Question: which strain along [010] under uniaxial stress brings the minimum direct gap of Mg4TeS3 (Pm) to 2.836 eV, within 0.008 eV? Method: SCAN in VASP. r2SCAN was used for the preceding structure relaxation. Calculations can be run at 0, +0.75, +1.5 and +2.25 % and at no other settings.

The first run, at +1.5 %, gives 2.781 eV. This is too low. One run does not show which way to go, so a second run is made at +2.25 %. It gives 2.831 eV. This lies close enough to the target of 2.836 eV. The search stops after two runs.